We seek the biaxial strain in the (0001) plane at which Ru3SiGe4 (P3m1) attains a volume per atom of 17.368 Å³, within 0.020 Å³, using r2SCAN calculations in GPAW 26.7.0. Calculations are, however, available only at -2.25, -1.5, -0.75 and 0 %, so the answer must be drawn from these settings alone.

Starting at 0 %, one obtains 17.654 Å³. Because stretching a crystal usually gives it more volume, a value that is too high indicates which side of the range to explore. The next run, at -0.75 %, yields 17.508 Å³. Drawing a straight line through the two most recent results, one expects the target at roughly -1.47 %. At -1.5 %, the nearest available setting, the value is 17.371 Å³. This falls within the tolerance, and the search concludes after three runs.